**Search among films with (11-20) faces for a target electron affinity**

Among 13 films with (11-20) faces, we look for one with an electron affinity of 3.630 eV within 0.050 eV. The electron affinity is calculated for one candidate at a time with PBE in GPAW. Before these calculations, the structures were relaxed with PBEsol.

Previous calculations give the band gap of all candidates. They are shown in the following table.

```
candidate            crystal structure                     film  band gap (eV)
Al2GaSb3(11-20)                   P3m1                   10.9 Å          0.515
Si2GeC(11-20)                     P3m1                    3.4 Å          0.000
LiAgCl2(11-20)                    R-3m                    7.4 Å          2.592
Ga2In2AsP2N(11-20)                   –    8 Å, N at the surface          0.998
ZnCdSe2(11-20)                     R3m                    4.1 Å          2.121
Mg5Si5Bi2As8(11-20)                  –  10 Å, Bi at the surface          0.261
BaAg2S2(11-20)                   P-3m1                    6.5 Å          1.209
Al2SbP(11-20)                      R3m                    8.2 Å          0.908
Al2O3(11-20)                       R-3                    9.6 Å          3.769
Al3Sb2As(11-20)                   P3m1                    8.5 Å          0.812
MgSnO3(11-20)                      R-3                   10.6 Å          1.300
SnPbSeS(11-20)                     R3m                    8.4 Å          0.932
In3SbP2(11-20)                    P3m1                    8.6 Å          1.034
```

The choice of candidates is guided by earlier results for films with (11-20) faces. In these, the electron affinity is mostly smaller when the band gap is larger.

1. The first calculation, for MgSnO3(11-20), gives 5.500 eV.
2. This result is too high, so the next candidate should have a larger band gap. It is Al2O3(11-20), with a band gap of 3.769 eV, and gives 3.530 eV.
3. Too low a result calls for a smaller band gap. The candidate LiAgCl2(11-20), at 2.592 eV, gives 3.238 eV.
4. Against expectation, the result for LiAgCl2(11-20) is further from the target. The band gap gives only a rough guide. Since the value is too low, ZnCdSe2(11-20) is taken next for its smaller band gap of 2.121 eV. The result is 3.621 eV.

The crystal therefore meets the target. No further candidates were examined.